At what pressure does the lattice parameter c of AlCd3Ni3As (Pmm2) reach 4.0616 Å, within 0.0040 Å? We answer this with calculations using PBEsol in VASP 6.6.1. Only the following settings are available for runs: 0, 2.5, 5 and 7.5 GPa.

Starting at 0 GPa, we find 4.1363 Å. At this stage the value is too high. Physics helps with the next step: pressure usually shortens the lattice parameters. We therefore choose 2.5 GPa, which gives 4.1100 Å. From a straight line through the last two points we estimate 7.1 GPa. The closest setting available is 7.5 GPa, giving 4.0605 Å. Since this is within the tolerance, the search is finished after three runs.